Selection of a crystal with a given band gap from crystals of space group Cmc2_1

The question is which of 8 crystals of space group Cmc2_1 has a band gap equal to 4.30 eV to within 0.10 eV. Candidates are calculated one after another with optB86b-vdW, using VASP 6.6.1. Atomic positions and cell parameters were taken from a preceding r2SCAN relaxation.

The following table gives the mean atomic mass of every candidate, which is available in advance.

```
candidate  mean atomic mass (u)
In3As2P                    87.5
Al3As2P                    43.6
MoP2                       52.6
WP2                        81.9
Ge2N2O                     37.9
Ga3As2P                    65.0
CuPtAsS2                   79.5
Al2O3                      20.4
```

Earlier results for crystals of space group Cmc2_1 show that those with a higher mean atomic mass mostly have a smaller band gap. This guides the choice of candidates.

Candidate 1: CuPtAsS2. Calculated band gap: 0.00 eV.

Since the value falls short of the target, the search moves to a lower mean atomic mass. Al2O3, at 20.4 u, gives 4.32 eV.

This is the crystal that was looked for. No further candidates are examined.